My question here is simple: what share of Al replaced by In brings the mean nearest-neighbour distance of AlBN2 (Cm) to 1.600 Å, give or take 0.003 Å? To find out, I ran PBEsol calculations in VASP 6.6.1. The settings available to me were limited to 0, 33.3, 66.7 and 100 %.

The first calculation, at 66.7 %, comes out at 1.620 Å. Since the value is too high and one run cannot show the direction, I added a run at 100 %. It gives 1.646 Å. A straight line through the last two runs reaches the target at about 41 %. The nearest setting available is 33.3 %, and it gives 1.600 Å. That meets the target: at 33.3 %, the value is 1.600 Å, after three runs in total.